# Uniaxial stress of WMo3O8 (P-6m2) versus strain along [1-100] under uniaxial stress: search for a target value

Target: a uniaxial stress of −8.573 GPa for WMo3O8 (P-6m2), within 0.800 GPa. The strain along [1-100] under uniaxial stress is varied, and each run is calculated with rev-vdW-DF2 in VASP. Runs can be made at -2, -1, +1 and +2 % and at no other settings.

Starting at +1 %, the result is 4.143 GPa.

The value so far is too high. Since more stretching needs more tensile stress, the next setting is −2 %, which gives −8.943 GPa. The result is within tolerance, which ends the search after two runs.